The task is to find, among 8 crystals with the cubic perovskite structure, a crystal whose formation energy is -2.468 eV/atom to within 0.070 eV/atom. Each candidate is calculated in turn with MS2, using GPAW.

Below you find the mean atomic mass of each candidate, taken as known before the search starts.

| candidate | mean atomic mass (u) |
|---|---|
| TlPbI3 | 158.5 |
| CsPbI3 | 144.2 |
| PbZrO3 | 69.3 |
| HfPbO3 | 86.7 |
| RbPbI3 | 134.7 |
| NaPbI3 | 122.2 |
| PbTiO3 | 60.6 |
| SnPbO3 | 74.8 |

The choice of candidates is guided by earlier results for crystals with the cubic perovskite structure, in which a higher mean atomic mass mostly comes with a higher formation energy. As a first candidate we take RbPbI3, which gives -1.097 eV/atom. The result lies above the target. Following the rule of thumb, we pick a crystal whose mean atomic mass is lower, namely PbZrO3 (69.3 u), and obtain -2.477 eV/atom. With this result the search is over, because this crystal is the one being sought.